For TiSiGe (F222), we want the biaxial strain in the (001) plane that gives a strain normal to the plane of 0.37 % within 0.04 %. Calculations with PBE in CP2K settle this. Keep in mind that runs can be done only at -1, -0.5, +0.5 and +1 %.

The first run, at −0.5 %, gives 0.19 %. The current result is too low. We know that a crystal that is stretched in a plane usually gets thinner across it, so we move to −1 %, and the value there is 0.38 %. This is within the tolerance, so the search ends here. An interpolation between the runs puts the exact value of 0.37 % at about −0.974 %.